# Locating the pressure that yields a desired mean nearest-neighbour distance for Rh (fcc)

This section locates the pressure at which the calculated mean nearest-neighbour distance of Rh (fcc) equals 2.65 Å, within 0.01 Å. All runs use MEAM in LAMMPS. No setting other than 0, 3, 6 and 12 GPa can be sampled.

The first run, at 0 GPa, gives 2.69 Å. The value obtained so far is too high. It is known that pressure usually brings the atoms closer together, so the search moves to 3 GPa and obtains 2.68 Å. A linear estimate from the last two points places the target near 12.0 GPa. We run the closest setting, 12 GPa, and obtain 2.65 Å. The search is complete after three runs, since this value matches the target within the tolerance.